Using VASP with SCAN, we search for the biaxial strain in the (001) plane that brings the band gap of GeSnO4 (P2/c) to 1.400 eV within 0.030 eV. The underlying crystal structures were obtained by relaxation with PBE. The accessible settings are restricted to -2, -1, 0, +1 and +2 %.

A first calculation at 0 % yields 1.706 eV. Too high, but the trend is not yet known. A second run at +2 % yields 1.405 eV. This meets the target of 1.400 eV within tolerance, ending the search after two runs.